### Data on LiZnPTe4 (I-4): density versus share of Te replaced by Se

Calculations with PET-OMAD-S in UPET were used to determine at which share of Te replaced by Se the density of LiZnPTe4 (I-4) comes to 4.528 g/cm³, within 0.030 g/cm³. Runs are available at 0, 25, 50, 75 and 100 % and at no other settings, which means the setting in question can only be one of these.

Starting at 0 %, the calculation gives 4.766 g/cm³. The first run sat at one end of the available settings, and its value came out too high. That left settings on one side only, so the search moved to 50 %, which gave 4.512 g/cm³. The result is within the tolerance of the target, which concludes the search.